# Searching crystals of space group R-3m for a chosen formation energy

We want to find, among 10 crystals of space group R-3m, a crystal whose formation energy is −2.0344 eV/atom, allowing 0.1000 eV/atom. The formation energy is calculated for one candidate after another with PBEsol in Quantum ESPRESSO. For each candidate the mean nearest-neighbour distance is known from earlier calculations, and the values are as follows.

| candidate | mean nearest-neighbour distance (Å) |
|---|---|
| Rh4SbAs | 2.468 |
| TlBiTe2 | 3.189 |
| Ni6HgSn | 2.512 |
| MnAuS2 | 2.282 |
| Ti2VB6 | 1.929 |
| HfVO4 | 2.060 |
| YCuO2 | 1.919 |
| YSc6N7 | 2.255 |
| Al2CdSO3 | 2.055 |
| ZrCdF6 | 2.189 |

In earlier results for crystals of space group R-3m, the mean nearest-neighbour distance and the formation energy mostly rise together: a larger mean nearest-neighbour distance tends to come with a higher formation energy. This informs which candidate we take.

1. We start with ZrCdF6, which gives −2.6767 eV/atom.
2. The value falls short, so we go to Rh4SbAs, whose mean nearest-neighbour distance of 2.468 Å is larger. We obtain −0.3418 eV/atom.
3. A straight line through the last two results puts the target at a mean nearest-neighbour distance of about 2.266 Å. Of the remaining candidates, YSc6N7 comes nearest (2.255 Å), and it gives −2.0470 eV/atom.

This is the crystal we were looking for, and the search ends here.